# Steering Si2GeO6 (C222) towards a target minimum direct gap through the biaxial strain in the (100) plane

The aim here is to find the biaxial strain in the (100) plane at which Si2GeO6 (C222) has a minimum direct gap of 4.3 eV, give or take 0.1 eV, using calculations with PBEsol in the unnamed code. Any answer has to come from a short list, since runs are available at 0, +1.2, +2.4 and +3.6 % and nowhere in between.

We begin at +1.2 %, which yields 4.5 eV. That is too high, and a single run does not show which way to go, so a second is made at +2.4 %. It gives 4.3 eV. That is within the tolerance, so the search stops here.